### Adjustment of shear strain between [001] and [100] to reach the required minimum direct gap of Ba2CaTi3O9 (Cmmm)

The task was to find the shear strain between [001] and [100] at which the minimum direct gap of Ba2CaTi3O9 (Cmmm) reached 1.919 eV, within 0.006 eV. This was determined with PBEsol calculations in the unnamed plane-wave code. Only the settings 0, +1.2, +2.4 and +3.6 % were available for runs.

The first run, at 0 %, gave 1.944 eV. The initial setting was at one end of the range, and the result was too high. All remaining candidates lay on one side of it. The next run used +1.2 % and gave 1.918 eV. This satisfied the target value, 1.919 eV, within the tolerance. The search was stopped after two runs. An interpolation between the runs put exactly 1.919 eV at approximately +1.15 %.